Goal: among 14 films that contain tin, find one whose ionisation energy is 4.38 eV within 0.10 eV. Calculations use r2SCAN in GPAW 26.7.0, one crystal at a time.

Earlier calculations give the band gap of each candidate. They are listed below.

```
candidate       crystal structure              film  band gap (eV)
Ge2Sn(100)                   C2/m  18.9 Å, H-capped          0.230
TiSnS4(110)                  Imma            10.0 Å          1.141
Si2SnN4(010)               P2_1/m             6.1 Å          0.984
SnSeS(110)                   Imma            10.6 Å          0.852
MgSnAs2(110)                I-42d             4.3 Å          1.564
SnO2(100)                  rutile            12.1 Å          2.110
SiSn(0001)                  P-6m2  20.9 Å, H-capped          0.478
Si2Ge3Sn(100)               I-4m2   4.1 Å, H-capped          1.668
HfSnO4(010)                P2_1/c             9.6 Å          3.069
CdSnAs2(110)                I-42d             8.6 Å          0.880
Sn2TeSe(11-20)               R-3m             4.3 Å          1.244
Si2Sn(100)                  I-4m2   8.2 Å, H-capped          1.002
Ge3Sn(10-10)                P-3m1   7.2 Å, H-capped          0.843
PtSnSe(001)                 P2_13            12.7 Å          0.572
```

Among films that contain tin, band gap and ionisation energy mostly rise together: a larger band gap tends to mean a higher ionisation energy. This guides our choice. The search begins with TiSnS4(110). The result is 6.50 eV. This is too high, so we pick a crystal with a smaller band gap: Ge2Sn(100), at 0.230 eV. It gives 4.35 eV. This crystal is the one we were looking for.